The task is to find the biaxial strain in the (0001) plane at which the mean nearest-neighbour distance of VSeS (P3m1) reaches 2.3994 Å, within 0.0008 Å. This is determined by calculations with PBE+D3(BJ) in the unnamed plane-wave code. Runs are limited to -0.8, 0, +0.8 and +1.6 %.

Run 1 at 0 % gives 2.3944 Å. So far the value is too low. It is known that stretching a crystal usually moves its atoms apart. The next setting is therefore +0.8 %, which gives 2.3999 Å. The result is within the tolerance, so no further runs are needed. Total: two runs. An interpolation between the runs places the exact value of 2.3994 Å near +0.727 %.